Search among crystals that contain tellurium for a crystal with a given band gap

Among 12 crystals that contain tellurium, a crystal with a band gap of 2.25 eV, within 0.09 eV, was sought. Candidates were calculated one after another using PBE in GPAW 26.7.0.

The following values of formation energy, one per candidate, came from earlier calculations.

```
candidate     structure  formation energy (eV/atom)
MnPbTe2            C2/m                      -0.194
Zn8Te3Se3S2        Pmm2                      -0.354
Cd4TeS3            Amm2                      -0.575
Ni3TeO6              R3                      -0.805
SnTe2O6            Pa-3                      -1.237
GaAuGeTe2Se2         C2                      -0.245
Pb4Te2SeS          Pmm2                      -0.452
Hg5Te3Se2          Imm2                      -0.213
Mg4Te2SeS          Imm2                      -1.009
SrTiTe3        P6_3/mmc                      -0.934
Mg3Cd5Te8          Amm2                      -0.616
Mg6Te5Se           P31m                      -0.937
```

The choice was guided by earlier results for crystals that contain tellurium: in most of them, a higher formation energy came with a smaller band gap.

The first candidate was Hg5Te3Se2, with a band gap of 0.00 eV. Since the last result fell short of the target, Mg6Te5Se was tried next, as its formation energy of -0.937 eV/atom was lower. It gave 2.27 eV. This crystal was within the tolerance of the target, and the search ended after two runs.